The task is to determine the share of Te replaced by Se at which the Debye temperature of NaSc2AgTe4 (P4/mmm) reaches 282.28 K, within 5.00 K. This is addressed by calculations with PET-MAD-S 1.6 in UPET. Calculations are available only at the following settings: 25, 50, 75 and 100 %.

An initial run is made at 100 % and gives 350.39 K.
The opening run was placed at the end of the range and returned a value above the target. This leaves candidate settings on one side only. The run at 50 % follows and yields 281.19 K.
The result agrees with the target of 282.28 K within the tolerance, so no further runs are needed.
By interpolation between the runs, a value of exactly 282.28 K corresponds to about 50.8 %.